To find the pressure at which TiTaRu2 (Heusler) has a minimum optical phonon frequency of 178 cm⁻¹ (within 1 cm⁻¹), I ran a series of PBE calculations with GPAW 26.7.0. The choice is restricted to 0, 3, 6 and 12 GPa, since those are the only settings at which runs can be made.

The first run, at 6 GPa, gives 170 cm⁻¹.

The result lies below the target, and a second run at 12 GPa is needed to see which way the value moves. It comes out at 178 cm⁻¹. That falls within the tolerance, so no further runs are needed.